The longitudinal speed of sound is to be 3.818 km/s, within 0.100 km/s, for one of 16 crystals of two elements. Candidates are calculated singly with HSE06, using the unnamed plane-wave code.

The candidates are listed below with their mean atomic mass, which is known beforehand.

```
candidate,mean atomic mass (u)
CdS (zinc blende),72.2
CoSi2 (fluorite),38.4
CoGe2 (fluorite),68.1
LaS (rock salt),85.5
ZnS (rock salt),48.7
PtSb (NiAs type),158.4
RhSn2 (fluorite),113.4
CeS (rock salt),86.1
BaS (rock salt),84.7
WMo (CsCl type),139.9
YS (rock salt),60.5
MgS (zinc blende),28.2
HfN (rock salt),96.2
PdSn2 (fluorite),114.6
CeO2 (fluorite),57.4
Al2Co (antifluorite),37.6
```

Earlier results for crystals of two elements show that those with a higher mean atomic mass mostly have a lower longitudinal speed of sound. This guides the choice.

The calculation for LaS, taken first, gives 5.053 km/s.

The result is too high, so a crystal with a higher mean atomic mass comes next: PdSn2, with a mean atomic mass of 114.6 u. It gives 3.809 km/s.

The result agrees with the target of 3.818 km/s within the tolerance, so this is the crystal sought.